Among 9 sheets that contain chlorine, one is sought whose electron affinity equals 4.3 eV, to within 0.1 eV. Candidates are calculated one after another with r2SCAN+D3(BJ), using GPAW 26.7.0.

Previous calculations have established the band gap of each candidate, and these values are summarized in the table.

```
candidate           form  band gap (eV)
GaTeCl      single layer          2.745
AlClO           3 layers          6.836
ZnCdBr2Cl2  single layer          4.226
CdCl2           2 layers          4.470
Mg3ICl5         2 layers          5.690
ScAlCl6     single layer          4.356
CaZnCl4     single layer          4.905
BeCl2       single layer          6.520
InSb2S4Cl       2 layers          1.852
```

For sheets that contain chlorine, the electron affinity has been found in most cases to decrease as the band gap increases, which informs the selection of the next candidate.

The search begins with AlClO, for which the calculation gives 1.4 eV. Since the value falls short of the target, the search turns to a crystal with a smaller band gap, namely GaTeCl (2.745 eV). The result is 4.1 eV. A linear estimate from the last two results puts the target near a band gap of 2.442 eV. Of the candidates still available, InSb2S4Cl, at 1.852 eV, is closest, and its calculation yields 4.3 eV. This crystal thus satisfies the condition of the search, which ends here.